This search finds the pressure that gives BaF2 (fluorite) a band gap of 7.01 eV, within 0.02 eV. Each run is an LDA (VWN) calculation in FLEUR MaX-R8.1. All calculations use structures previously relaxed with PBEsol. Calculations are available only at 0, 2.5, 5, 7.5 and 10 GPa.

A first calculation at 0 GPa returns 6.52 eV.
Starting from an end of the range gave a value that was too low. All remaining settings lie on one side, and 2.5 GPa is next. The result is 6.67 eV.
By a linear estimate the target lies at about 8.2 GPa. The run at 7.5 GPa, the nearest setting, gives 6.91 eV.
A straight line through the two latest results meets the target near 9.6 GPa, so the next run uses 10 GPa and gives 7.01 eV.
This matches the target within the tolerance. The search ends here, after four runs.